We're searching for the biaxial strain in the plane normal to [001] that gives SnTe (rock salt) a pressure of −0.34 GPa, plus or minus 0.10 GPa, by running PBE in the unnamed plane-wave code at several settings. The set of possible runs is limited to -2, -1.5, -1, -0.5, +0.5, +1, +1.5, +2, +2.5 and +3 %.

Our first setting is +3 %, and it gives −1.93 GPa. The value so far is too low. We know that stretching a crystal lowers the pressure in it, so the next setting should lie on the side that corrects this. That points to +1 %, which gives −0.73 GPa. Using a straight line through the two latest runs, we'd expect the target at about +0.35 %. We run the nearest setting, +0.5 %, and get −0.38 GPa. So the result falls within the tolerance, and the search is finished after three runs.

For reference, here is every run in the order it was made.

| strain (%) | pressure (GPa) |
|---|---|
| 3 | −1.93 |
| 1 | −0.73 |
| 0.5 | −0.38 |